The volume per atom of MgInAg2 (Heusler) should come to 18.793 Å³, within 0.030 Å³. I search over the strain along [111] under uniaxial stress, with PET-MAD-S 1.6 in UPET 0.3.1. I have no settings other than -4.5, -3, -1.5 and 0 % to work with.

First run, at −1.5 %: 18.639 Å³. The value so far is too low. Since stretching a crystal usually gives it more volume, I moved to 0 %, which gave 18.810 Å³.

This result is within the tolerance, so no further runs are needed. Interpolating between runs, I expect exactly 18.793 Å³ at about −0.15 %.